Calculations with SevenNet-l3i5 in SevenNet are used to find the pressure that brings the lattice parameter c of Mg2CdFeO4 (P4/mmm) to 5.66 Å within 0.01 Å. Calculations are available only at the following settings: 0, 2.5, 5, 7.5 and 10 GPa.

The search begins at 0 GPa, which gives 5.96 Å. The value so far is too high. Since pressure usually shortens the lattice parameters, the next run uses 5 GPa, which gives 5.80 Å. From a straight line through the previous two points, the target should be reached at roughly 9.4 GPa. The next run, at 10 GPa, gives 5.66 Å. This satisfies the tolerance, and the search is concluded.